The task is to determine at which pressure the density of MnS (wurtzite) comes to 3.51 g/cm³ within 0.04 g/cm³. Each run is a PBEsol calculation in VASP 6.6.1. Only the settings 0, 1.5, 3, 4.5 and 6 GPa are open to calculation, so the search proceeds over this list alone.

The first run, at 6 GPa, gives 5.91 g/cm³. At this stage the value is too high. It is known that pressure raises the density, and so the setting 4.5 GPa should bring the value closer to the target. The run gives 3.74 g/cm³.

We are closer but not yet there, so we continue in the same direction to 3 GPa, where we find 3.64 g/cm³. A linear estimate from the last two points puts the target at roughly 1.0 GPa, so the next run is at 1.5 GPa, the nearest setting we can use. It yields 3.51 g/cm³. That is close enough to 3.51 g/cm³ to meet the tolerance, and the search is therefore finished.